**Finding the pressure at which Cu2AgSb (F-43m) reaches a target lattice parameter a**

At which pressure does the lattice parameter a of Cu2AgSb (F-43m) reach 6.35 Å, within 0.01 Å? We answer this with r2SCAN calculations in GPAW 26.7.0. The choice is limited to 0, 2, 4 and 6 GPa. A run at a setting in between is not possible.

We begin with 0 GPa and obtain 6.44 Å. With the value too high, and knowing that pressure usually shortens the lattice parameters, we choose 2 GPa. This run gives 6.39 Å. The linear estimate from the last two runs is about 3.6 GPa. The closest setting we can use is 4 GPa. There the result is 6.36 Å. This meets the target. The search is over after three runs.